# Finding which of the crystals of space group P4/m reach a wanted lattice parameter a

A lattice parameter a of 7.158 Å, within 0.080 Å, is the target. The 11 candidates are crystals of space group P4/m, and each is calculated individually with r2SCAN in VASP. The following table lists the mean atomic mass, which is known for every candidate.

```
candidate   mean atomic mass (u)
HfTi5Sn4                      89
Ni4CuSn5                      89
HfTi5Ga4                      70
LaLuB4C4                      41
HfTi5Ge4                      71
Sr2NbWO6                      55
Li2NbBiO6                     41
HfTi5Si4                      53
Hf5NbB4                      103
LuYAl4C4                      42
Ga4InAg3S8                    61
```

For crystals of space group P4/m, earlier results link mean atomic mass and lattice parameter a. Those with a higher mean atomic mass mostly have a larger lattice parameter a. This relation guides the choice.

The first candidate, HfTi5Si4, gives 6.777 Å. A result that is too low calls for a higher mean atomic mass. The candidate HfTi5Ga4 has 70 u. It yields 7.135 Å. With this result, the target of 7.158 Å is met within the tolerance. The crystal sought has thus been found.